Among 10 crystals of space group I-4, one with a volume per atom of 10.62 Å³, within 0.50 Å³, is sought. Candidates are calculated one at a time with PBE in VASP 6.6.1. Each candidate's mean atomic mass is known beforehand and listed below.

```
candidate   mean atomic mass (u)
Be2SeO4                    23.00
Ge4N3                      47.51
ZnRu2Te4                  111.13
Ga2SnSe4                   82.01
P4C                        27.18
BeGa2Se4                   66.33
Si2Ge3                     54.81
BeTeS4                     44.14
Cu2ZnSnSe4                 78.38
MgAlPS4                    30.07
```

Among crystals of space group I-4, those with a higher mean atomic mass have mostly had a larger volume per atom in earlier results, and the choice of candidates follows this.

1. BeTeS4 comes first and gives 24.73 Å³.
2. This is too high, so a crystal with a lower mean atomic mass comes next: Be2SeO4, with 23.00 u. It gives 10.35 Å³.

The value falls inside the tolerance, so the search stops with this crystal.